We want to find the pressure at which MoSnSeS3 (P3m1) has a volume per atom of 21.18 Å³, allowing 0.10 Å³ either way. Each run is a calculation with rVV10 in the unnamed plane-wave code. Runs are available at 0, 1.5, 3 and 6 GPa and at no other settings.

Our starting point is 0 GPa, which gives 22.00 Å³.

It helps to recall that pressure lowers the volume per atom. With the value too high, this points us toward 3 GPa, which gives 20.61 Å³.

From a linear estimate through the last two runs we get about 1.8 GPa, so we run at the nearest available setting, 1.5 GPa. It gives 21.20 Å³.

This lies within the tolerance, so we are done.

It helps to collect all the runs in one place, so the table below gives them in the order they were made.

| pressure (GPa) | volume per atom (Å³) |
|---|---|
| 0 | 22.00 |
| 3 | 20.61 |
| 1.5 | 21.20 |